Our aim was to locate the biaxial strain in the (001) plane at which La (fcc) has a Drude plasma energy of 6.046 eV, allowing a deviation of 0.020 eV, and we did this through a series of PBE calculations in SIESTA. The structures used here were relaxed beforehand with PBEsol. Our runs are restricted to -2, -1, 0, +1 and +2 %, which means any answer must come from among these points.

Our starting point was 0 %, where the calculation gave 6.179 eV. Since the value was above the target and one run alone gave no indication of direction, we tried −1 % next and obtained 6.263 eV. Drawing a straight line through the two most recent results puts the target near +1.6 %. We therefore chose +2 %, which is as close as the settings allow, and found 5.927 eV. A linear estimate from the latest two points places the target at roughly +0.9 %, and the run at the nearest setting, +1 %, returned 6.036 eV. The result matches the target of 6.046 eV within the tolerance, and with four runs made the search was finished.